## Selecting from crystals that contain aluminium by minimum direct gap

We have 13 crystals that contain aluminium and want one with a minimum direct gap of 2.998 eV, allowing 0.200 eV. Calculations with HSE06@PBE in GPAW 26.7.0 are made for one candidate at a time. The atomic positions and cell shapes come from an earlier relaxation with PBE.

We start from the mean atomic mass of the candidates, known in advance and given in the following table.

<table>
<tr><th>candidate</th><th>mean atomic mass (u)</th></tr>
<tr><td>LaY2AlO6 (P3m1)</td><td>43.97</td></tr>
<tr><td>AlGaO3 (R3c)</td><td>28.94</td></tr>
<tr><td>Al3InAs2P2 (Fmm2)</td><td>50.94</td></tr>
<tr><td>SrAl4PbTe8 (P422)</td><td>101.68</td></tr>
<tr><td>AlGa5In2N8 (P3m1)</td><td>44.83</td></tr>
<tr><td>GaAl3N4 (Cm)</td><td>25.84</td></tr>
<tr><td>KAlSiO4 (P6_3)</td><td>22.59</td></tr>
<tr><td>AlIn2P3 (I-4m2)</td><td>58.26</td></tr>
<tr><td>Al3GaSbAs2P (Amm2)</td><td>56.66</td></tr>
<tr><td>CsAlH4 (I-4m2)</td><td>27.32</td></tr>
<tr><td>Al2GaInN4 (I-42m)</td><td>36.82</td></tr>
<tr><td>CaAl4PbS8 (P422)</td><td>43.69</td></tr>
<tr><td>Al2InP3 (Cmc2_1)</td><td>43.62</td></tr>
</table>

Among crystals that contain aluminium, a higher mean atomic mass has mostly gone together with a smaller minimum direct gap in earlier results, and this guides our choice.

Our first candidate, CsAlH4, has a minimum direct gap of 5.594 eV.

The result is above the target. We therefore try AlIn2P3, with a higher mean atomic mass of 58.26 u, and obtain 1.863 eV.

Joining the last two results by a straight line, we expect the target at a mean atomic mass near 48.85 u. The closest remaining candidate is Al3InAs2P2 (50.94 u), which gives 2.134 eV.

A linear estimate from the last two results points to a mean atomic mass of about 27.60 u. Of those left, AlGaO3 is nearest at 28.94 u. It gives 5.383 eV.

A straight line through the last two results puts the target at a mean atomic mass of about 45.09 u. Among the crystals left, AlGa5In2N8 comes nearest, with 44.83 u, and it gives 1.565 eV.

By a straight-line estimate, we want a mean atomic mass of about 38.87 u. The remaining candidate closest to this is Al2GaInN4, at 36.82 u, and it gives 2.927 eV.

This value is within the tolerance, so this crystal is the one we wanted.